Gallium-doped crystals: a search by substitution energy

The question is which of 14 gallium-doped crystals has a substitution energy of 2.617 eV, to within 0.050 eV. To answer it, we calculate the substitution energy candidate by candidate, using PET-OMAD-S in UPET. Each candidate's change in volume per atom is known from earlier calculations, as shown in this table:

| candidate | crystal structure | defect | change in volume (%) |
|---|---|---|---|
| Si3Ge | P3m1 | Ga-doped, cell of 36 atoms | 0.47 |
| WMo3Si4Ge4 | P4mm | Ga-doped, cell of 24 atoms | 0.65 |
| Si3Ge4Sn | I2_12_12_1 | Ga-doped, cell of 32 atoms | 0.40 |
| ZrB2 | P6/mmm | Ga-doped, cell of 24 atoms | 4.33 |
| SrAl2Si2 | P-3m1 | Ga-doped, cell of 30 atoms | −0.07 |
| HfTi3Si8 | Amm2 | Ga-doped, cell of 36 atoms | 0.46 |
| AlCuPt2 | P4/mmm | Ga-doped, cell of 32 atoms | 0.16 |
| SiGe6Sn | P3m1 | Ga-doped, cell of 32 atoms | −1.67 |
| NbAlRu2 | Heusler | Ga-doped, cell of 32 atoms | 0.01 |
| InP | zinc blende | Ga-doped, cell of 32 atoms | −1.47 |
| AlRe3 | Cmcm | Ga-doped, cell of 24 atoms | 0.06 |
| Mg2Zn2TeS3 | Amm2 | Ga-doped, cell of 32 atoms | 0.75 |
| Nb5Si3 | P6_3/mcm | Ga-doped, cell of 32 atoms | 0.41 |
| IrO2 | P4_2/mnm | Ga-doped, cell of 24 atoms | −0.51 |

Earlier results tell us something useful about gallium-doped crystals: when the change in volume per atom is larger, the substitution energy is mostly higher as well. This guides which candidate we pick. For Ga-doped NbAlRu2, the first one we try, the substitution energy is 0.542 eV. To bring the value up, we go to a crystal with a larger change in volume per atom: Ga-doped ZrB2, at 4.33 %. This gives 2.603 eV. That is the crystal we wanted. The search ends here.